Among 11 crystals of space group P-43m, one is sought whose band gap equals 3.183 eV to within 0.060 eV. Candidates are calculated in turn with PBEsol, using Elk. These calculations start from structures that had been relaxed with PBE. The mean atomic mass is already known for each candidate and is listed below:

```
candidate  mean atomic mass (u)
In4As3P                   89.38
Ga3BAs4                   64.96
ZnCd3Se4                  89.81
Ga3InN4                   47.50
Ga4As3P                   66.83
Ga3InAs4                  77.96
In4Sb3P                  106.94
Al3GaP4                   34.32
Al4As3P                   45.46
ScAl3N4                   22.74
Al4SbAs3                  56.81
```

Earlier results for crystals of space group P-43m show that those with a higher mean atomic mass mostly have a smaller band gap. This guides the choice of candidates.

Ga3InAs4 is calculated first and gives 0.000 eV. Being too low, this result points to a crystal with a lower mean atomic mass. The choice falls on Al3GaP4 (34.32 u), which yields 1.539 eV. This is too low, so a crystal with a lower mean atomic mass is taken next: ScAl3N4, whose mean atomic mass is 22.74 u. It gives 3.149 eV. This crystal therefore meets the requirement, and the search ends.